### Using the shear strain between [1-100] and [11-20] to bring the mean nearest-neighbour distance of Zr2SN2 (P6_3/mmc) to a chosen value

What we set out to find was the shear strain between [1-100] and [11-20] that brought the mean nearest-neighbour distance of Zr2SN2 (P6_3/mmc) to 2.2674 Å within 0.0004 Å, using PET-MAD-S 1.6 calculations in UPET 0.3.1. Only the settings 0, +0.75, +1.5 and +2.25 % are admissible for the calculations.

Our first try was at 0 %, which came out at 2.2760 Å. That first run, at the outermost setting, gave a value that was too high. Nothing lay past it, so we went the other way to +1.5 %, and the result was 2.2703 Å. From the last two runs, a linear estimate gave about +2.26 %. We could not run exactly there, so we took +2.25 % and got 2.2672 Å. That landed within the tolerance, which ended the search.

The table below lists every run described above, in the order they were made.

```
strain (%)  mean nearest-neighbour distance (Å)
0                                        2.2760
1.5                                      2.2703
2.25                                     2.2672
```